Calculations with r2SCAN, run in GPAW, can tell us at which pressure the effective electron mass of Rb2TaNbO6 (Pmm2) comes to 0.49 mₑ, within a tolerance of 0.01 mₑ. Only the following settings can be computed: 0, 5, 10 and 20 GPa.

Starting at 0 GPa, the calculation returns 0.57 mₑ. The first run already used a setting at one end of the available range, and its result came out too high. That leaves only settings on one side to try, so the next run uses 10 GPa. It gives 0.44 mₑ. If the result changed in a straight line, the target would lie at about 6.2 GPa. The run at 5 GPa, the nearest available setting, gives 0.49 mₑ. This result is within the tolerance, which brings the search to an end.